## Matching a target volume per atom within crystals that contain gallium

Task: among 9 crystals that contain gallium, find one with a volume per atom of 34.44 Å³, within 0.80 Å³. Method: r2SCAN. Program: VASP. One candidate per run. The candidates, with their known mean atomic mass:

| candidate | structure | mean atomic mass (u) |
|---|---|---|
| AlGaIn4Sb2As4 | P3m1 | 91.60 |
| AlGa3In2Sb6 | Cm | 99.70 |
| GaAlN2 | Pmn2_1 | 31.18 |
| Al2GaN3 | C222 | 27.62 |
| AlGaTeS2 | Cc | 57.69 |
| Ga2AsN | Pmn2_1 | 57.09 |
| AlGaIn8Sb10 | Cm | 111.64 |
| GaInO3 | R-3c | 46.51 |
| TiVGa5 | Pmc2_1 | 63.92 |

For crystals that contain gallium, earlier results link mean atomic mass and volume per atom. A higher mean atomic mass mostly comes with a larger volume per atom. The choice below follows this. Start with Ga2AsN. The run gives 16.32 Å³. Below the target. Next candidate: AlGaIn8Sb10, with a higher mean atomic mass of 111.64 u. Result: 33.92 Å³. This is the crystal we were looking for. No further candidate is needed.